# Matching a desired electron affinity across films with (110) faces

Calculations with GPAW at the r2SCAN level were carried out candidate by candidate to find which of 13 films with (110) faces has an electron affinity of 3.4 eV within 0.1 eV. Table entries below give the band gap of each candidate as known from earlier calculations.

| candidate | crystal structure | film | band gap (eV) |
|---|---|---|---|
| SrS(110) | rock salt | 4.2 Å | 3.174 |
| Si2N2O(110) | Cmc2_1 | 18.9 Å | 4.396 |
| NaI(110) | rock salt | 4.5 Å | 4.187 |
| MgSe(110) | zinc blende | 10.5 Å | 3.331 |
| BAs(110) | zinc blende | 15.2 Å | 0.537 |
| ZnO(110) | zinc blende | 11.3 Å | 1.470 |
| TaRhO4(110) | I4_1md | 4.7 Å | 1.256 |
| InAs(110) | zinc blende | 17.2 Å | 0.713 |
| CuSi2N3(110) | Cmc2_1 | 9.5 Å | 2.377 |
| HgTe(110) | zinc blende | 13.8 Å | 0.654 |
| ZnCu2GeSe2S2(110) | Pmn2_1 | 10.0 Å | 1.266 |
| SnC(110) | zinc blende | 10.8 Å, H-capped | 1.934 |
| TiCoBi(110) | half-Heusler | 10.5 Å | 0.347 |

Among films with (110) faces, a larger band gap has mostly gone with a smaller electron affinity in earlier results, and the choice of candidates is guided by this. A first calculation for NaI(110) gives 1.9 eV. The value lies below the target, and the next candidate, CuSi2N3(110), has a smaller band gap of 2.377 eV. It yields 2.2 eV. Being too low, this led us to a candidate with a smaller band gap, namely TaRhO4(110) (1.256 eV), for which the calculation gives 6.2 eV. A linear estimate from the last two results places the target near a band gap of 2.041 eV. The closest remaining candidate is SnC(110), with 1.934 eV. It gives 2.7 eV. On a linear estimate from the two most recent results, the target corresponds to a band gap near 1.798 eV. The closest remaining candidate is ZnO(110), at 1.470 eV. Its result is 4.6 eV. The search therefore concludes without finding a suitable crystal. According to the guiding rule and the values obtained so far, the band gap of the wanted crystal should lie between 1.470 eV and 1.934 eV, but every untried candidate lies outside this window. The nearest value, 2.7 eV, was found for SnC(110).